Biaxial strain in the (001) plane required for a given minimum direct gap of Nb2Pb2O7 (Fd-3m)

The question is which biaxial strain in the (001) plane brings the minimum direct gap of Nb2Pb2O7 (Fd-3m) to 2.614 eV, within 0.010 eV. It is answered by HSE06@PBE calculations carried out with GPAW 26.7.0. Before the calculations, the structures were relaxed using PBE. Runs are available at -2.4, -1.6, -0.8 and 0 % and at no intermediate or further settings.

The first run, at 0 %, gives 2.636 eV.

With the first run at the edge of the range giving too high a value, the search could only move in one direction. −1.6 % was therefore used next and gave 2.526 eV.

Since the target is between the values at −1.6 % and 0 %, −0.8 % is chosen next. The result is 2.582 eV.

The target of 2.614 eV lies between the results for −0.8 % and 0 %, which are neighbouring settings, but neither result is within the tolerance. The closest is 0 %, with 2.636 eV. A straight line between the two results reaches the target at about −0.33 %.